Which share of Si replaced by Sn gives Si5GeN8 (Pm) a band gap of 0.816 eV, to within 0.200 eV? We find out by calculating with PBEsol in the unnamed plane-wave code. Here the calculations cover 0, 20, 60, 80 and 100 % and no other settings.

Running first at 100 %, we get 0.274 eV.

Starting at an end of the range, we get a value that is too low. That leaves one direction to search in. 60 % comes next and gives 1.314 eV.

The linear estimate from the last two runs puts the target at about 79 %. So we go to 80 %, the nearest setting we have, which gives 0.825 eV.

We now hit 0.816 eV within the tolerance, which finishes the search after three runs.